To see where the density of Li3P (P6_3/mmc) comes to 1.44 g/cm³ within 0.01 g/cm³, I varied the biaxial strain in the (0001) plane and calculated each case with PBEsol in GPAW. Any run I do has to be at one of 0, +1, +2 and +3 %, as no other settings are possible.

The first calculation was at 0 %. It came out at 1.47 g/cm³. The value so far was too high. Since stretching a crystal usually lowers its density, I knew which side to go to, and the next run at +1 % gave 1.44 g/cm³. Close enough to the target, so I stopped here.